We search 13 crystals of four elements for one with an effective hole mass of 1.845 mₑ, give or take 0.070 mₑ, running PBE in CP2K for one candidate at a time. Before these calculations, another method, r2SCAN, relaxes the crystal structures.

The band gaps of the candidates come from earlier calculations and are listed below.

```
candidate            band gap (eV)
ScAlBi2O6 (P4/mmm)            0.69
MgZnCdO3 (Cm)                 0.82
BaZr2PbO6 (Cmcm)              2.97
Sr3HfTi2O9 (P4/mmm)           1.79
ZrHf2Pb3O9 (P4/mmm)           2.29
Ti2SnPb3O9 (Cm)               2.23
Y2TaNbO8 (P2)                 3.55
La2YTaO7 (Cmmm)               3.29
Al2Ga3InP6 (Cm)               0.63
Cd6Te4SeS (P3)                0.40
Hf2SiGeO8 (Imm2)              2.54
LaLuAl2O6 (I-42m)             3.78
MgCdSn2O6 (R3)                1.75
```

Within crystals of four elements, earlier results show that a larger band gap mostly means a larger effective hole mass. The search relies on this rule for these crystals only.

BaZr2PbO6 goes first, with an effective hole mass of 0.730 mₑ. The result lies below the target. Next is Y2TaNbO8, whose band gap is larger (3.55 eV), and it yields 1.830 mₑ. That matches 1.845 mₑ, and the search ends with this crystal after two runs.